We determine, with r2SCAN+D3(BJ)-ATM calculations in the unnamed code, the pressure that brings the minimum direct gap of V2O5 (Pmmn) to 2.34 eV within 0.01 eV. Calculations are available only at 0, 0.5, 1 and 2 GPa.

The search begins at 0 GPa, with a result of 2.42 eV. Settings on only one side remain after the first run, at an extreme setting, returned a value that is too high. Running 0.5 GPa next gives 2.39 eV. A straight line through the two latest runs meets the target at roughly 1.33 GPa. The next run is therefore at 1 GPa, the nearest available setting, giving 2.37 eV. From a linear estimate through the last two points, the target lies at about 1.75 GPa. The run at the nearest available setting, 2 GPa, gives 2.34 eV. With this result inside the tolerance, the search is complete after four runs.